Goal: a transverse strain of 0.119 % (tolerance 0.010 %) for B2PN (P3m1), by adjusting the strain along [1-100] under uniaxial stress. Method: LDA in SIESTA. My runs are restricted to a fixed set of settings, namely -1, -0.5, +0.5 and +1 %.

I began with a run at -0.5 %, which gave 0.060 %.

The value so far is too low. Since a crystal that is stretched in one direction usually shrinks across it, I moved to -1 %, which gave 0.119 %. The result lies within the tolerance of the target, so no further runs are needed.